The target is a minimum direct gap of 1.70 eV, within 0.08 eV. The candidates are 13 crystals that contain antimony. Each is calculated in turn with WC in Elk. The structures used here come from a relaxation with r2SCAN.

The mean atomic mass is known for all candidates. The table gives it.

\begin{tabular}{lrr}
\hline
candidate & structure & mean atomic mass (u) \\
\hline
Al3Sb2As & P3m1 & 67 \\
Al2InSbP2 & Imm2 & 59 \\
NaLi2Sb & Heusler & 40 \\
KLi2Sb & Heusler & 44 \\
SbO2 & C2/c & 51 \\
BSb & zinc blende & 66 \\
LiMgSb & P6\_3mc & 51 \\
Li2TlSb & Heusler & 85 \\
Al3Sb2As & I-4m2 & 67 \\
Al3SbAs2 & P3m1 & 59 \\
LiZnSb & P6\_3mc & 65 \\
LiBeSb & P6\_3mc & 46 \\
CuSiSbS & R3m & 61 \\
\hline
\end{tabular}

For crystals that contain antimony, mean atomic masses and minimum direct gaps mostly move in opposite directions in earlier results. So a higher mean atomic mass points to a smaller minimum direct gap. The choice follows this rule.

CuSiSbS is calculated first. Its minimum direct gap is 0.86 eV.

Too low. The next candidate needs a lower mean atomic mass. We take LiBeSb, at 46 u. The result is 1.31 eV.

This is too low. So a crystal with a lower mean atomic mass comes next. That is NaLi2Sb, with a mean atomic mass of 40 u. It gives 1.68 eV.

This crystal fits. The search is complete after three runs.